**MgZnSe2 (P3m1): the biaxial strain in the (0001) plane that gives the wanted in-plane stress**

The biaxial strain in the (0001) plane at which the in-plane stress of MgZnSe2 (P3m1) reaches 1.1 GPa, within 0.1 GPa, is sought by calculations with PBE in GPAW. No settings other than -1.6, -0.8, +0.8 and +1.6 % were considered in the runs.

At -0.8 %, the first run yields -0.8 GPa. So far the value is too low. +0.8 % is tried next, since more stretching needs more tensile stress. It gives 0.7 GPa. A straight line through the last two runs reaches the target at about +1.23 %. The nearest available setting, +1.6 %, gives 1.4 GPa. No available setting gives a value within the tolerance. The target of 1.1 GPa lies between the results for +0.8 % and +1.6 %, which are neighbours. Of these, +1.6 % is closer, at 1.4 GPa, and a linear estimate places the target at about +1.26 %.